Searching among crystals that contain gallium for a chosen band gap

To find a crystal among 11 crystals that contain gallium whose band gap is 0.76 eV, within 0.10 eV, we run SCAN calculations in VASP for one candidate at a time. These calculations start from structures previously relaxed with PBEsol. The following table gives the known mean atomic mass for every candidate.

<table>
<tr><th>candidate</th><th>mean atomic mass (u)</th></tr>
<tr><td>ScGa2InN4 (P1)</td><td>44.4</td></tr>
<tr><td>TiGaO3 (R3c)</td><td>33.1</td></tr>
<tr><td>Ga2SbAs (P3m1)</td><td>84.0</td></tr>
<tr><td>Al2Ga5SbAs6 (R3m)</td><td>69.6</td></tr>
<tr><td>Ga2Ge (I4/mcm)</td><td>70.7</td></tr>
<tr><td>ScAlGa2N4 (P-42m)</td><td>33.4</td></tr>
<tr><td>Al4Ga4PN7 (Cm)</td><td>32.2</td></tr>
<tr><td>Ga2In2As3N (Pm)</td><td>76.0</td></tr>
<tr><td>Al2GaInP4 (P3m1)</td><td>45.3</td></tr>
<tr><td>GaInAsN (Pmm2)</td><td>68.4</td></tr>
<tr><td>YAlGaN3 (Cm)</td><td>37.9</td></tr>
</table>

For crystals that contain gallium, a higher mean atomic mass mostly goes with a smaller band gap, as earlier results show. We use this to choose among the candidates.

Starting with ScGa2InN4, we obtain 2.01 eV.

Being above the target, this points to a higher mean atomic mass, so we try GaInAsN at 68.4 u. It yields 0.00 eV.

The result is too low. Following the rule of thumb, we pick Al2GaInP4, which has a lower mean atomic mass of 45.3 u, and obtain 1.45 eV.

Here the search comes to an end without success. According to the guiding rule and the values computed so far, the wanted crystal should have a mean atomic mass from 45.3 u to 68.4 u, but no untried candidate lies in that range. The nearest result was that of Al2GaInP4, 1.45 eV.